The aim was to find the share of Al replaced by Ga that brings the lattice parameter b of Al2AsP (Pmn2_1) to 7.8461 Å, within a tolerance of 0.0020 Å, on the basis of PBEsol calculations carried out in VASP. Runs can be carried out only at 0, 25, 50, 75 and 100 %, with no intermediate settings.

A first calculation at 0 % gives a value of 7.8868 Å.
With the first run placed at one end of the range of settings and its result too high, all remaining candidates lie on a single side. Among them, 50 % comes next, and it gives 7.8701 Å.
Moving in the same direction to 100 %, since the last step had not gone far enough, we find 7.8465 Å.
This value is within the tolerance, so the search ends after three runs.